Search over 8 films with (110) faces for an ionisation energy of 6.53 eV, within 0.10 eV. Method: PBE0@PBE. Program: GPAW 26.7.0. One candidate per run. The calculations use structures relaxed beforehand with PBEsol. The band gap of each candidate is known from earlier calculations. The table lists them.

| candidate | crystal structure | film | band gap (eV) |
|---|---|---|---|
| BaSrTe2(110) | – | 10 Å, Sr at the surface | 3.12 |
| MgCdTe2(110) | I-42d | 6.9 Å | 3.31 |
| Y2Si2O7(110) | C2/m | 16.1 Å | 6.74 |
| Cs2PtBr6(110) | Fm-3m | 15.0 Å | 3.10 |
| In2TeS(110) | Pmn2_1 | 7.8 Å | 1.92 |
| Pb3SeS2(110) | I4/mmm | 11.9 Å | 2.17 |
| Zn2SeO(110) | – | 8 Å, O at the surface | 2.21 |
| AlP(110) | zinc blende | 13.6 Å | 2.36 |

Trend for films with (110) faces: larger band gap, mostly higher ionisation energy. Used to guide the search. Run 1 is Cs2PtBr6(110). Its ionisation energy comes out as 7.62 eV. That is too high. So the next candidate has a smaller band gap: Pb3SeS2(110), with 2.17 eV. It gives 4.99 eV. By a straight line through the two latest results, the target lies near a band gap of 2.71 eV. AlP(110) is closest among the rest, at 2.36 eV, and gives 6.55 eV. This is the crystal searched for. The search ends.